The biaxial strain in the (0001) plane required for the density of Mo2Se3S (P-3m1) to reach 6.651 g/cm³, within a tolerance of 0.010 g/cm³, is located by a series of LDA runs in CP2K. No settings other than -1.5, -0.75, 0, +0.75 and +1.5 % were available for the calculations.

An initial run at 0 % yields 6.723 g/cm³. Because stretching a crystal usually lowers its density and the current value was too high, +1.5 % was chosen for the next run, giving 6.576 g/cm³. A straight line through the last two runs reaches the target at about +0.73 %. The nearest available setting, +0.75 %, gives 6.649 g/cm³. The result falls within the tolerance, and the search was terminated at this point.